Finding the pressure that sets the effective hole mass of Al2InF9 (P4/mmm)

For Al2InF9 (P4/mmm), the effective hole mass should be 2.78 mₑ, within 0.01 mₑ. Which pressure gives this? PBEsol calculations in Quantum ESPRESSO 7.5 are used to find out. The available settings are 0, 1.5, 3 and 6 GPa, and no others.

At 0 GPa, the first run gives 2.81 mₑ. Run one used an end setting and came out too high. That leaves settings on one side only. Next is 1.5 GPa, which gives 2.78 mₑ. The value lies within the tolerance, so we stop.